Finding the biaxial strain in the (11-20) plane that gives CdTe (wurtzite) the wanted volume per atom

The question here is at which biaxial strain in the (11-20) plane the volume per atom of CdTe (wurtzite) reaches 34.324 Å³, within 0.070 Å³. Calculations with PBEsol in the unnamed plane-wave code are used to answer it. The available settings are limited to 0, +1, +2 and +3 %, and no runs are possible between or beyond them.

The search begins at 0 %. The result is 34.177 Å³.

So far the result is too low. It is known that stretching a crystal usually gives it more volume, and this points to +1 % as the next setting. That run gives 34.521 Å³.

The search ends without a setting inside the tolerance. Settings 0 % and +1 % are neighbours, and their results bracket 34.324 Å³ without either falling within range. Of the two, 0 % comes closest with 34.177 Å³. Interpolating linearly between them puts the target at about +0.4 %.